**Biaxial strain in the (001) plane as a route to a target minimum direct gap in ZrSi2SnO8 (Immm)**

To find the biaxial strain in the (001) plane that brings the minimum direct gap of ZrSi2SnO8 (Immm) to 5.10 eV within 0.06 eV, runs with HSE06@PBE in GPAW are made at several settings. Prior to the calculations, PBEsol was used to relax the crystal structures. Runs could be performed at -4.5, -3, -1.5 and 0 % and at no other settings.

Starting at 0 %, the value obtained is 4.32 eV. With the first run placed at the extreme end of the range and its result too low, the search could only move in one direction. -3 % was therefore tried next, giving 5.08 eV. The result falls within the tolerance, which concluded the search.